Which of 8 crystals that contain oxygen has an effective electron mass of 0.375 mₑ, to within 0.030 mₑ? To answer this, the effective electron mass is calculated for one candidate at a time, with PW91 in VASP. All structures had first been relaxed with r2SCAN, and the calculations were then done on them. For each candidate, the minimum direct gap is already known from previous calculations. These values are collected below.

\begin{tabular}{lr}
\hline
candidate & minimum direct gap (eV) \\
\hline
LaScO3 (C2/m) & 3.17 \\
Zn2SiSnO6 (R3) & 2.62 \\
AgPO3 (Fd-3m) & 0.80 \\
Ge3Sn9O16 (C222) & 1.56 \\
AgNbO3 (Fd-3m) & 1.52 \\
Hf2SnO6 (P-3m1) & 3.18 \\
ZrHf2O6 (P-3m1) & 3.72 \\
Sr2NbAlO6 (P4/mmm) & 1.15 \\
\hline
\end{tabular}

Within crystals that contain oxygen, earlier calculations suggest that a larger minimum direct gap usually comes with a larger effective electron mass. That tendency guides which candidate is tried next.

First, LaScO3 is calculated, giving 1.076 mₑ. Since the value exceeds the target, the next candidate should have a smaller minimum direct gap. This is AgPO3, at 0.80 eV, which yields 0.324 mₑ. From the last two results, a straight line suggests a minimum direct gap of about 0.96 eV. The remaining candidate closest to this is Sr2NbAlO6 (1.15 eV), giving 0.412 mₑ. This brings the search to a close after three runs. The target was 0.375 mₑ, and the results indicate that the wanted crystal should have a minimum direct gap between 0.80 eV and 1.15 eV. Since no untried candidate lies between these values, nothing further is computed. The best approach came from Sr2NbAlO6, at 0.412 mₑ.